The target is a maximum zone-centre phonon frequency without LO shift of 114 cm⁻¹ ± 10 cm⁻¹. Among 10 crystals that contain tellurium, candidates are calculated one by one using PET-OMAD-S (UPET).

The following table lists the known mean atomic mass of each candidate.

```
candidate    structure  mean atomic mass (u)
Mg6HgTe7           R3m                  88.5
In2CdTe4           I-4                 121.8
Ba2ZnTeO6        Fm-3m                  56.4
Na2Ca3Te4        P-43m                  75.2
LuTe         rock salt                 151.3
SnPb3Te2Se2       C2/m                 144.2
Mg2Zn3TeS4         R3m                  50.1
SbAsTe2S            Cm                  96.8
AgInTe2            R3m                 119.5
Zn4TeSe2S         C2/m                  72.4
```

The selection is guided by earlier results for crystals that contain tellurium: in these, the maximum zone-centre phonon frequency without LO shift mostly falls as the mean atomic mass rises.

1. Initial candidate: Ba2ZnTeO6, with 663 cm⁻¹.
2. Since the result is too high, the next candidate has a higher mean atomic mass. LuTe, with 151.3 u, gives 123 cm⁻¹.

This is the crystal that was sought, and the search ends.